### Finding the biaxial strain in the (001) plane that gives NbVO5 (Cm) a chosen minimum direct gap

The task is to find the biaxial strain in the (001) plane at which NbVO5 (Cm) has a minimum direct gap of 2.06 eV, give or take 0.01 eV. We use PBEsol in the unnamed plane-wave code and try one setting after another. Only -1.5, 0, +1.5 and +3 % are available as settings for the runs, and any answer must be chosen from among them.

Our first calculation, at 0 %, yields 2.00 eV. That lies below the target, and one run alone cannot tell us the direction. A second run at -1.5 % gives 2.06 eV. This is close enough to 2.06 eV to count as a match, so no further runs are needed. In total we made two runs.